We look for the pressure that gives Na2Li2SeO (R3m) a minimum direct gap of 2.240 eV, within 0.030 eV, using PBEsol calculations in Quantum ESPRESSO 7.5. The available runs cover 0, 3, 6 and 12 GPa and nothing in between.

A first run at 0 GPa returns 1.620 eV. The search began at one boundary of the settings, where the value proved too low. Moving to the only side left, it tries 6 GPa and finds 1.901 eV. A straight line through the last two runs reaches the target at about 13.2 GPa. The nearest available setting is 12 GPa, which gives 2.230 eV. This lies close enough to the target to end the search.

The table below lists every run described above, in the order in which it was made.

| pressure (GPa) | minimum direct gap (eV) |
|---|---|
| 0 | 1.620 |
| 6 | 1.901 |
| 12 | 2.230 |